Goal: find the biaxial strain in the (0001) plane that brings the volume per atom of ZnS (wurtzite) to 20.097 Å³, give or take 0.030 Å³. Method: Stillinger-Weber, code: LAMMPS. Only 0, +1, +2 and +3 % are available as settings for a run.

The first run, at 0 %, gives 19.749 Å³.

The current result is too low. It helps to recall that stretching a crystal usually gives it more volume. Following that, we moved to +2 %, with a result of 20.103 Å³. That is within the tolerance, so the search ends here.